# Finding the pressure that gives NaLaZr2O6 (P4/mmm) a chosen lattice parameter a

At which pressure does the lattice parameter a of NaLaZr2O6 (P4/mmm) come to 4.070 Å? The tolerance is 0.003 Å. To answer this, I ran PBE calculations in Quantum ESPRESSO. The set of possible settings is 0, 2, 4 and 6 GPa, and no others can be run.

At 6 GPa, the first run gives 4.054 Å.

So far the result is too low. Since pressure usually shortens the lattice parameters, the next setting should be 2 GPa. The run with 2 GPa gives 4.089 Å.

A linear estimate from the last two runs puts the target near 4.2 GPa. The closest setting I can use is 4 GPa. The result there is 4.071 Å.

The target of 4.070 Å is met within the tolerance. The search took three runs.

All runs are collected in the following table. They appear in the order in which they were done.

| pressure (GPa) | a (Å) |
|---|---|
| 6 | 4.054 |
| 2 | 4.089 |
| 4 | 4.071 |